Which pressure gives Se2C (P4_2/mnm) a band gap of 1.99 eV, within 0.03 eV, is the question here, and calculations with r2SCAN-L in VASP 6.6.1 settle it. The crystal structures rest on a relaxation with HSE06+D3, carried out before the present calculations. Only the settings 0, 0.5, 1 and 1.5 GPa enter the calculations, so the answer must come from among them.

A first run at 0.5 GPa returns 2.29 eV. The value lies above the target. One run alone does not reveal the direction, so we try 1.5 GPa next and obtain 2.00 eV. With this result inside the tolerance, the search concludes.